Sc2InN3 (I4/mmm): the strain along [110] under uniaxial stress that gives a chosen volume per atom

Goal: the strain along [110] under uniaxial stress at which the volume per atom of Sc2InN3 (I4/mmm) reaches 11.691 Å³, within 0.009 Å³. Calculations use PBEsol in GPAW. The choice is limited to -0.75, 0, +0.75 and +1.5 %. Runs at other settings are not possible.

Run 1, at +1.5 %: 11.711 Å³. The result is too high. From physics, stretching a crystal usually gives it more volume. That points to +0.75 % as the next setting. +0.75 % gives 11.666 Å³. +0.75 % and +1.5 % are adjacent settings. Their results bracket the target of 11.691 Å³. Neither lies within the tolerance. The nearer one is +1.5 %, giving 11.711 Å³. The target would be reached at about +1.17 % on a straight line between them.